ScAl2GaO6 (P-3m1): adjusting the strain along [0001] under uniaxial stress to obtain a set volume per atom

I wanted to know at which strain along [0001] under uniaxial stress the volume per atom of ScAl2GaO6 (P-3m1) would come to 9.836 Å³, within 0.010 Å³. This was worked out with PBEsol calculations in VASP. Because runs were possible at -3, -1.5, 0, +1.5 and +3 % only, the search was restricted to this set of settings.

The first run, at 0 %, gave 9.975 Å³.

At this point the value was too high. From physics, stretching a crystal usually gives it more volume. Following this, -3 % was run next and gave 9.842 Å³. As this was close enough to 9.836 Å³, the search was finished.